Candidates among crystals of four elements with a prescribed Debye temperature

Calculations with PET-OMat-S in UPET, performed for one candidate at a time, were used to find which of 14 crystals of four elements has a Debye temperature of 503.0 K, within 20.0 K. As a starting point, the following table gives the mean nearest-neighbour distance of each candidate from earlier calculations.

```
candidate          mean nearest-neighbour distance (Å)
Cd4Te2SeS (R3m)                                 2.7044
HfTi2MoC4 (P2/m)                                2.1853
RbNdMgHg (F-43m)                                3.5150
Al2GaB2N5 (R3m)                                 1.7056
Mg2AlCuS4 (I-42m)                               2.3322
Ni2AuPtSi2 (P3m1)                               2.3408
AlIn2Sb2P (P3m1)                                2.6203
ZrHf2VO8 (Cmmm)                                 2.0273
Ga2InAs2P (Imm2)                                2.4538
TiTaSiGe (Pm)                                   2.5482
Zr2HfW3N6 (P-6)                                 2.0774
V3WSi2C2 (P3m1)                                 2.1774
Al4CoRh2Ru (P4mm)                               2.5503
MgCd2Te2S (Imm2)                                2.6944
```

For crystals of four elements, earlier results indicate that the Debye temperature is mostly lower where the mean nearest-neighbour distance is larger. This served as a guide in the search.

The first candidate, Al2GaB2N5, gives a Debye temperature of 840.3 K.

Being too high, the value calls for a larger mean nearest-neighbour distance. For Ni2AuPtSi2, with 2.3408 Å, the result is 272.4 K.

From the last two results, a straight line meets the target at a mean nearest-neighbour distance of roughly 2.0829 Å. Among those left, Zr2HfW3N6 is nearest with 2.0774 Å, and its result is 513.6 K.

This crystal is therefore the one sought, and the search ended after three runs.